A target lattice parameter a among crystals of space group Fm-3m that contain chlorine

Which of these 13 crystals of space group Fm-3m that contain chlorine has a lattice parameter a of 10.435 Å, within 0.060 Å? We find out by calculating one candidate after another with PBE in VASP 6.6.1. For each candidate we already have the mean atomic mass:

| candidate | mean atomic mass (u) |
|---|---|
| K2CuBiCl6 | 56.34 |
| Rb2SnCl6 | 55.82 |
| Cs2NaLuCl6 | 67.65 |
| K6MnCl8 | 38.21 |
| Cs2TlBiCl6 | 89.19 |
| Li6NiCl8 | 25.60 |
| Rb2TiCl6 | 47.94 |
| Cs2TiCl6 | 58.49 |
| Rb2PtCl6 | 64.30 |
| Cs2MoCl6 | 63.83 |
| Li6ZnCl8 | 26.04 |
| Na2TiCl6 | 34.06 |
| K2TiCl6 | 37.64 |

Earlier results for crystals of space group Fm-3m that contain chlorine show that those with a higher mean atomic mass mostly have a larger lattice parameter a. That guides the choice here.

Starting with Cs2MoCl6, we get a lattice parameter a of 10.580 Å.

Too high, so we go to a lower mean atomic mass: K2CuBiCl6 (56.34 u), which gives 10.463 Å.

That fits, so the search stops with this crystal after two runs.